Which of these 13 crystals that contain nitrogen has a mean nearest-neighbour distance of 2.185 Å, within 0.010 Å? We calculate the mean nearest-neighbour distance one candidate at a time with SevenNet-l3i5 in SevenNet.

The table gives the known mean atomic mass of each candidate.

```
candidate    structure  mean atomic mass (u)
Cu2NF            P-4m2                  40.0
Hf4C3N            R-3m                  95.5
HfNbCrN3          P3m1                  60.9
VFe3N            Pm-3m                  46.5
MnNi3N          P4/mmm                  49.0
WMo2N3           P-6m2                  69.6
ScAl2GaN4           Cm                  28.1
YSc4Al2InN8         Pm                  34.3
Zr2TaNb2N5        Imm2                  61.9
Cr3WMo2N6           Cm                  51.3
ZrHfCr2N4         Cmmm                  53.7
Nb4AlN3       P6_3/mmc                  55.1
ZrWN2            P-3m1                  75.8
```

Among crystals that contain nitrogen, a higher mean atomic mass has mostly gone with a larger mean nearest-neighbour distance in earlier results, so that is our guide here. Our first calculation, for Nb4AlN3, gives 2.283 Å. Too high. Going to a lower mean atomic mass, we tried Cu2NF (40.0 u) and got 1.958 Å. A straight line through the last two results puts the target at a mean atomic mass of about 50.5 u. Of the candidates left, Cr3WMo2N6 comes closest, with 51.3 u, and it gives 2.058 Å. Too low. Going to a higher mean atomic mass, we tried ZrHfCr2N4 (53.7 u) and got 2.189 Å. That matches the target of 2.185 Å, so this crystal is our answer and the search is done.